Question: at which shear strain between [100] and [001] does the band gap of ScAlN2 (P4/mmm) reach 0.592 eV, within 0.008 eV? Calculations with vdW-DF-C09 in SIESTA answer it. Runs are available only at 0, +1.5, +3 and +4.5 %.

At 0 %, the first run gives 0.642 eV. First run: extreme setting, value too high. Remaining settings lie on one side. Run at +3 % gives 0.535 eV.

A straight line through the last two runs reaches the target at about +1.4 %. The nearest setting available is +1.5 %. It gives 0.592 eV. This meets the target of 0.592 eV. No further runs.